The question for this entry: which of 8 crystals of space group I4/mmm has an elastic constant C33 of 217.93 GPa, within 10.00 GPa? We calculate the elastic constant C33 with r2SCAN+rVV10 in VASP, one candidate at a time. Before starting, it helps to have the mean nearest-neighbour distance of each candidate at hand. These values come from earlier calculations:

| candidate | mean nearest-neighbour distance (Å) |
|---|---|
| Zr2Pd | 2.8924 |
| Hf2Pd | 2.8608 |
| TaSi2 | 2.6706 |
| Au | 2.8559 |
| HgCl | 2.4646 |
| Mg | 3.0755 |
| Al2Ru | 2.5824 |
| PdBi2 | 2.9649 |

For crystals of space group I4/mmm, earlier results show an elastic constant C33 that is mostly lower where the mean nearest-neighbour distance is larger. We let this guide which candidate to try.

We begin with TaSi2 and obtain 451.14 GPa.

The result is above the target. We move to a larger mean nearest-neighbour distance and pick Mg (3.0755 Å), which gives 54.85 GPa.

A linear estimate from the last two results points to a mean nearest-neighbour distance of about 2.9089 Å. The closest remaining candidate is Zr2Pd, at 2.8924 Å. It gives 160.21 GPa.

Fitting a straight line to the last two results gives an estimated mean nearest-neighbour distance of 2.7921 Å. Au, at 2.8559 Å, is the best match left. It yields 224.05 GPa.

That is close enough to 217.93 GPa, and this crystal is the one we were after.